**Finding the strain along [100] under uniaxial stress that gives AlGaIn4P6 (Pm) the wanted transverse strain**

This entry searches for the strain along [100] under uniaxial stress at which the transverse strain of AlGaIn4P6 (Pm) is -0.4 %, allowing 0.1 %. PBE calculations in VASP supply the values. The calculations can be set up at -3, -1.5, +1.5 and +3 %, and at no other settings.

I start at -1.5 %, which gives 0.4 %. So far the result is too high. It is known that a crystal that is stretched in one direction usually shrinks across it. That points to +3 % as the next setting, and it gives -0.7 %. Linearly, the last two runs point to about +1.8 %. The run at +1.5 %, as close as the settings allow, gives -0.4 %. With -0.4 % at +1.5 %, the target of -0.4 % is met. The search used three runs.